### Finding a crystal with a target transverse speed of sound among crystals of space group P3m1

The aim is to find, among 11 crystals of space group P3m1, one with a transverse speed of sound of 2.34 km/s to within 0.05 km/s. I compute the transverse speed of sound for one candidate at a time using LDA in SIESTA.

The table gives the volume per atom of every candidate, as obtained in earlier calculations.

```
candidate  volume per atom (Å³)
Mg3Te2Se                  30.50
GaInAs2                   25.19
NaLi5Bi2                  21.38
Zn2AsBr                   24.14
Zn3TeS2                   21.14
MgZnAsI                   27.86
GaInN2                    13.16
Hg3SeS2                   25.96
ZnCdHgS3                  22.07
MgCdHgSe3                 27.18
MgZnSe2                   24.04
```

Among crystals of space group P3m1, a larger volume per atom has mostly gone with a lower transverse speed of sound in earlier results, and I rely on this to choose among the candidates. NaLi5Bi2 is calculated first and gives 2.11 km/s. With the result below the target, I move to Zn3TeS2, whose volume per atom of 21.14 Å³ is smaller. The calculation gives 2.37 km/s. This crystal is the one sought, as its value is close enough to 2.34 km/s to meet the tolerance.